Target: a maximum zone-centre phonon frequency without LO shift of 385 cm⁻¹, within 6 cm⁻¹, among 13 crystals that contain nickel. Each candidate is calculated in turn with PBE in the unnamed plane-wave code. From earlier calculations, the mean nearest-neighbour distance of each candidate is:

```json
[
  {"candidate": "Ni2CuSn (Amm2)", "mean nearest-neighbour distance (Å)": 2.577},
  {"candidate": "NiPtSiGe (Pmc2_1)", "mean nearest-neighbour distance (Å)": 2.391},
  {"candidate": "FeNi2 (I4/mmm)", "mean nearest-neighbour distance (Å)": 2.503},
  {"candidate": "Ni2PdPt (Pmmm)", "mean nearest-neighbour distance (Å)": 2.633},
  {"candidate": "Fe4Co3Ni (I4/mmm)", "mean nearest-neighbour distance (Å)": 2.459},
  {"candidate": "NiMoP2 (P6_3/mmc)", "mean nearest-neighbour distance (Å)": 2.348},
  {"candidate": "NiPtSiGe (P2_1/m)", "mean nearest-neighbour distance (Å)": 2.386},
  {"candidate": "Fe2Ni9Pt (P-3m1)", "mean nearest-neighbour distance (Å)": 2.495},
  {"candidate": "Ba2NiMoO6 (Fm-3m)", "mean nearest-neighbour distance (Å)": 2.143},
  {"candidate": "TaAl2Ni (I4/mmm)", "mean nearest-neighbour distance (Å)": 2.687},
  {"candidate": "NiPt (P4/mmm)", "mean nearest-neighbour distance (Å)": 2.643},
  {"candidate": "Zn4GaNi5 (P4/m)", "mean nearest-neighbour distance (Å)": 2.492},
  {"candidate": "Ni3Cu3Sn2 (R-3m)", "mean nearest-neighbour distance (Å)": 2.590}
]
```

As earlier results for crystals that contain nickel show, a larger mean nearest-neighbour distance usually means a lower maximum zone-centre phonon frequency without LO shift. Candidates are chosen with this in mind.

The first candidate is NiPtSiGe (Pmc2_1), and its maximum zone-centre phonon frequency without LO shift comes out as 341 cm⁻¹. Too low. Moving to a smaller mean nearest-neighbour distance, the next candidate is NiMoP2 (2.348 Å), which gives 382 cm⁻¹. The crystal meets the requirement, so no further candidates are checked. Total: two runs.